# The pressure at which HfSnO4 (Cmmm) reaches a chosen mean nearest-neighbour distance

The task is to find the pressure at which the mean nearest-neighbour distance of HfSnO4 (Cmmm) reaches 2.069 Å, within 0.001 Å. We answer it with PBE calculations in CP2K. Here the available settings are 0, 2.5, 5 and 7.5 GPa, and results exist for no others.

At 0 GPa, the first run gives a value of 2.086 Å. As the value we have is too high, we use the fact that pressure usually brings the atoms closer together to decide where to go next. This points to 2.5 GPa, for which the calculation gives 2.077 Å.

A straight line through the last two runs reaches the target at about 4.7 GPa. The nearest available setting is 5 GPa, which gives 2.069 Å. This meets the target of 2.069 Å within the tolerance, which ends the search.